Our target is a density of 6.593 g/cm³ for SrCaNi4As4 (C2/m), within 0.005 g/cm³. We vary the strain along [100] under uniaxial stress and calculate each setting with PBEsol in VASP. Runs are available at 0, +1, +2 and +3 % and at no other setting, so the answer must be one of these.

We begin at +2 %, which gives 6.561 g/cm³. The last value is too low, and stretching a crystal usually lowers its density. So we step to 0 %, where the calculation returns 6.630 g/cm³. The last two runs, joined by a straight line, put the target at about +1.1 %. We take +1 % as the nearest setting and find 6.595 g/cm³. We are now within the tolerance, so no further run is needed. The search takes three runs in total.